Our goal is a crystal with an effective electron mass of 3.4 mₑ, allowing 0.1 mₑ either way. There are 12 crystals of four elements to choose from, and each calculation, done with PBE in CP2K 2026.2, covers one of them. The atomic positions and cell shapes were taken from a relaxation with PBEsol.

From earlier calculations we already know the band gap of every candidate:

| candidate | structure | band gap (eV) |
|---|---|---|
| Y2TaNbO8 | C2 | 3.6 |
| La2LuScO6 | Pm | 3.5 |
| YAl3In2N6 | P3m1 | 1.2 |
| Hf2TiSnO8 | Immm | 1.9 |
| YScTa2O8 | P1 | 3.4 |
| La4Hf3TiO14 | R-3m | 3.4 |
| ZrSnPb2O6 | Cm | 2.4 |
| AlGa3In2N6 | P1 | 1.4 |
| ScAl2BiO6 | R3 | 2.8 |
| Mg4GaCuO6 | P2/m | 0.4 |
| K4AgAuP2 | Cm | 1.0 |
| KLiTa2O6 | Pmm2 | 2.2 |

Earlier results for crystals of four elements show that those with a larger band gap mostly have a larger effective electron mass. We use this to guide the choice.

We start with La2LuScO6, which gives 0.6 mₑ.

Being below the target, the result points to a larger band gap. For Y2TaNbO8 (band gap 3.6 eV), the calculation gave 3.4 mₑ.

The calculation for Y2TaNbO8 gives 3.4 mₑ, which meets the target of 3.4 mₑ. In all, the search needed two runs.